For LaNi5 (P6/mmm), the question is which share of Ni replaced by Pt yields a volume per atom of 15.114 Å³ within 0.200 Å³. Calculations with PBE, carried out in GPAW 26.7.0, provide the answer. It should be kept in mind that the calculations were restricted to 0, 20, 60, 80 and 100 %.

A first calculation at 100 % gives a value of 19.036 Å³.

With the extreme setting already giving too high a value, the search can only proceed in one direction. The next run therefore uses 80 %, and the value it gives is 18.105 Å³.

A straight line through the last two runs reaches the target at about 16 %. The nearest available setting is 20 %, which gives 15.250 Å³.

That result is close enough to the target, so no further runs are needed. In total the search took three runs.

The table below lists every run described above, in the order in which it was carried out.

\begin{tabular}{lr}
\hline
share replaced (\%) & volume per atom (Å³) \\
\hline
100 & 19.036 \\
80 & 18.105 \\
20 & 15.250 \\
\hline
\end{tabular}